**Dependence of the uniaxial stress of HfSnO4 (Cmmm) on strain along [010] under uniaxial stress**

For HfSnO4 (Cmmm), the strain along [010] under uniaxial stress is varied until the uniaxial stress lies within 0.70 GPa of -7.21 GPa. The uniaxial stress at each setting is calculated with MACE-MPA-0 in MACE 0.3.16. Runs are available only at -2, -1, +1 and +2 %.

The first run, at +2 %, gives 6.69 GPa. Because more stretching needs more tensile stress, a value that is too high calls for a move toward -1 %. That run gives -3.56 GPa. A straight line through the last two runs reaches the target at about -2.1 %. The nearest available setting, -2 %, gives -7.30 GPa. This meets the target of -7.21 GPa within the allowed deviation. No further runs are needed.